At what biaxial strain in the (110) plane does the mean nearest-neighbour distance of AlBN2 (P-4m2) reach 1.687 Å, to within 0.001 Å? We answer this with PBEsol calculations in Quantum ESPRESSO. Since calculations could be done at -1, 0, +1 and +2 % only, the question must be answered among these values.

Starting at +1 %, we find 1.699 Å. At present the result is too high. We know that stretching a crystal usually moves its atoms apart, and this points towards 0 %. That setting gives 1.693 Å. From a straight line through the two latest points, the target should lie at roughly -1.0 %. A run at -1 %, the nearest setting to this, yields 1.687 Å. This lies within the tolerance, so 1.687 Å counts as reached after three runs in total.